### Tuning the lattice parameter c of Pt2Si (P-62m) by share of Si replaced by Ge

We want the share of Si replaced by Ge at which Pt2Si (P-62m) has a lattice parameter c of 3.461 Å, with a tolerance of 0.004 Å. Each run is a PBEsol calculation in Quantum ESPRESSO. For this question, the set of allowed settings is fixed: 0, 33.3, 66.7 and 100 %.

We start at 0 %. The result is 3.541 Å.

The result of the first run, made at the edge of the range of settings, was above the target. This leaves settings on one side only. Of these, 66.7 % is run next, with the result 3.500 Å.

Continuing in the same direction, we run at 100 %. The result is 3.463 Å.

The result meets the target of 3.461 Å within the tolerance. The search stops here.

Here are all the runs from the steps above, in the order in which they were made.

\begin{tabular}{lr}
\hline
share replaced (\%) & c (Å) \\
\hline
0 & 3.541 \\
66.7 & 3.500 \\
100 & 3.463 \\
\hline
\end{tabular}